# Search over the pressure for a desired extinction coefficient at 589 nm of TaS2 (R-3m)

For TaS2 (R-3m), the aim is an extinction coefficient at 589 nm of 1.974 within 0.010. The pressure is varied, and each setting is calculated with MGGAC in VASP 6.6.1. The crystal structures used here had been relaxed beforehand with r2SCAN+D3(BJ). The calculations are restricted to the following settings: 0, 2, 4 and 6 GPa.

A first calculation at 0 GPa gives a value of 1.859. The starting setting was at one end of the range, and the value it produced is too low. This leaves only settings on one side to try. We therefore continue with 2 GPa, which yields 1.980. The result is close enough to the target of 1.974, and the search stops after two runs.